Using SIESTA with PBE, the minimum direct gap is calculated for candidates from 9 crystals of space group R3m, one at a time, until one reaches 0.39 eV within 0.08 eV. The candidates and their volume per atom, as obtained in earlier calculations, are tabulated below.

```json
[
  {"candidate": "MgHgSe2", "volume per atom (Å³)": 29.12},
  {"candidate": "ScBN2", "volume per atom (Å³)": 10.14},
  {"candidate": "Zn4GeO5", "volume per atom (Å³)": 13.05},
  {"candidate": "GeSnN2", "volume per atom (Å³)": 17.77},
  {"candidate": "Ge2SiN4", "volume per atom (Å³)": 9.83},
  {"candidate": "Ge2SnN4", "volume per atom (Å³)": 11.76},
  {"candidate": "CaMgSO", "volume per atom (Å³)": 16.17},
  {"candidate": "Al3Ga4As4P3", "volume per atom (Å³)": 22.74},
  {"candidate": "Mg4Zn3O7", "volume per atom (Å³)": 9.88}
]
```

Earlier results for crystals of space group R3m show that those with a larger volume per atom mostly have a smaller minimum direct gap, and this guides the choice of candidates.

The first candidate is Al3Ga4As4P3, whose minimum direct gap comes out at 1.01 eV. The result lies above the target. The next choice, MgHgSe2, has a larger volume per atom of 29.12 Å³ and gives 0.38 eV. This crystal is therefore the one being looked for.